For BaAlSiH (P3m1), find the strain along [0001] under uniaxial stress that gives a phonon-limited electron mobility at 300 K across the stress of 179.16 cm²/(V s), within 1.00 cm²/(V s). Method PBEsol, program Quantum ESPRESSO. Mobilities combine HSE06 bands (VASP) with GGA electron–phonon couplings (Quantum ESPRESSO). The settings are limited to -2.4, -1.6, -0.8 and 0 %.

Beginning at 0 %: 163.10 cm²/(V s). Too low at the first run, which used the outermost setting. The next run therefore uses -0.8 % and gives 170.24 cm²/(V s).

A straight line through the last two runs reaches the target near -1.80 %. The nearest available setting is -1.6 %, which gives 179.70 cm²/(V s). That meets the target of 179.16 cm²/(V s) within tolerance after three runs. Search complete.